Setting the thickness of a film with (001) faces so that Rh2WO6 (P4_2/mnm) has the required density of states near the Fermi level

We seek the thickness of a film with (001) faces at which Rh2WO6 (P4_2/mnm) has a density of states near the Fermi level of 0.60 states/eV per atom (tolerance 0.03 states/eV per atom). The density of states near the Fermi level is calculated with PBEsol, using the unnamed code. Calculations can only be run at the following settings: 4.5, 9, 13.5 and 18 Å.

Starting at 4.5 Å, the calculation gives 0.96 states/eV per atom. The first run, at the outermost setting, gave a value that is too high. With that, the search can only move in one direction. Next comes 13.5 Å, with a result of 0.49 states/eV per atom. The target lies between the results at 4.5 Å and 13.5 Å, so we try 9 Å, in between. It gives 0.58 states/eV per atom. The result agrees with the target of 0.60 states/eV per atom within the tolerance, so no further runs are needed.